Which of the crystals of space group P3m1 that contain phosphorus has the wanted mean nearest-neighbour distance?

We want to find, among 11 crystals of space group P3m1 that contain phosphorus, a crystal with a mean nearest-neighbour distance of 2.4762 Å, allowing 0.0200 Å either way. The mean nearest-neighbour distance is calculated one candidate after another with SevenNet-0+D3(BJ) in SevenNet 0.13.0.

The mean atomic mass is already known for every candidate and is listed in the table below.

| candidate | mean atomic mass (u) |
|---|---|
| AlGa3In2P6 | 54 |
| In5BP2N4 | 59 |
| LuZnAgP2 | 82 |
| GaInP2 | 62 |
| Al2SbP | 52 |
| AlGa5P6 | 47 |
| GaInAsP | 73 |
| Cd2PCl | 73 |
| Al2AsP | 40 |
| LiPO2 | 17 |
| Al2GaAs2P | 51 |

For crystals of space group P3m1 that contain phosphorus, earlier results indicate that mean atomic mass and mean nearest-neighbour distance mostly rise together: those with a higher mean atomic mass tend to have a larger mean nearest-neighbour distance. We let this steer the search.

For LuZnAgP2, our first candidate, the result is 2.5358 Å. The value lies above the target, so the next candidate should have a lower mean atomic mass. We take GaInAsP, with 73 u, and obtain 2.4701 Å. The result meets the condition, so this is the crystal sought, found after two runs.